Picking one of the crystals that contain oxygen by its density

Out of 9 crystals that contain oxygen, I wanted one whose density came to 6.54 g/cm³ within 0.20 g/cm³. I ran SevenNet-l3i5 calculations in SevenNet 0.13.0, one candidate after another.

The mean atomic mass of each candidate was already known and is listed below.

```
candidate	structure	mean atomic mass (u)
LiFeP2O7	P2_1	21.52
MgO	Pm-3n	20.15
Nb8Ag2O21	C2/m	41.77
La2LuYO6	Pm	63.77
IrRuO4	Cmmm	59.55
CdGeH2O4	Pm	31.38
LiAl4Cu3O8	C2	27.09
RbHf2AlS5O	Amm2	64.57
La2ScTiO6	P4/mmm	46.66
```

For crystals that contain oxygen, a higher mean atomic mass had mostly gone with a higher density in earlier results. I chose candidates with that in mind. The search began with LiAl4Cu3O8, for which I got 3.84 g/cm³. The result fell short, so the next pick was La2ScTiO6, which has a higher mean atomic mass (46.66 u). That gave 5.97 g/cm³. That was too low, so I took a crystal with a higher mean atomic mass next: IrRuO4, with a mean atomic mass of 59.55 u. It gave 9.03 g/cm³. No untried candidate had a mean atomic mass between 46.66 u and 59.55 u, which is where the results and the search rule placed the crystal we were after. I closed the search at that point. The closest value came from La2ScTiO6, at 5.97 g/cm³.